Let's find the strain along [0001] under uniaxial stress at which the density of HfN (NiAs type) hits 13.552 g/cm³, within 0.020 g/cm³. We use CP2K 2026.2 with PBE for each run. The settings we can run are 0, +1.2, +2.4 and +3.6 %, and those are the only ones available to us.

The first run is at +1.2 %, and it gives 13.650 g/cm³. Here the physics tells us where to go: stretching a crystal usually lowers its density. Our value is too high, so we step to +2.4 % and get 13.546 g/cm³. That is within the tolerance, and the search stops after two runs. For the record, an interpolation between runs puts exactly 13.552 g/cm³ at roughly +2.33 %.